Goal: a volume per atom of 13.55 Å³ (within 0.01 Å³) for Ta2C (CdI2 type), reached by changing the biaxial strain in the (0001) plane. Calculations were done with PET-MAD-S 1.6 in UPET. Only the settings -1.5, -1, -0.5 and 0 % were available for the runs.

The search began at 0 %. The result was 13.83 Å³.

Because stretching a crystal usually gives it more volume and the last result was too high, the next setting followed directly: -1 %. Its run gave 13.64 Å³.

The last two runs, joined by a straight line, pointed to about -1.47 %. The next run was at -1.5 %, the nearest available setting, and gave 13.55 Å³.

This was within the tolerance, so the search ended after three runs.